# SiO2 (P6_3/mmc): biaxial strain in the (0001) plane for a specified volume per atom

This search finds the biaxial strain in the (0001) plane for which SiO2 (P6_3/mmc) reaches a volume per atom of 17.57 Å³, with a tolerance of 0.03 Å³. Runs use PBEsol in VASP. Runs are possible only at -1, 0, +1 and +2 %.

At 0 %, the result is 17.13 Å³. The value is too low. Since stretching a crystal usually gives it more volume, the next run uses +2 %, which gives 17.57 Å³. The target is met within the tolerance, which ends the search.